**Locating the share of C replaced by N at which Nb2C (CdI2 type) attains a prescribed lattice parameter c**

The question here is at which share of C replaced by N the lattice parameter c of Nb2C (CdI2 type) reaches 5.000 Å, within 0.002 Å, and calculations with PET-OMat-S in UPET 0.3.1 are used to answer it. Runs are possible at no settings other than 0, 11.11, 16.67 and 25 %, so the question can be answered only to within the spacing of this set.

Starting at 25 %, one obtains 4.980 Å.

Since the first run used a boundary setting and fell short of the target, there was no choice about the direction in which to proceed. The following run, with 16.67 %, gave 4.992 Å.

Drawing a straight line through the last two points, one expects the target near 11.1 %. The run at 11.11 %, the nearest setting to this, yields 5.000 Å.

This lies within the tolerance, and the search ends here.

A complete record of the runs, listed in the order of their execution, is given in the table below.

```
share replaced (%)  c (Å)
25                  4.980
16.67               4.992
11.11               5.000
```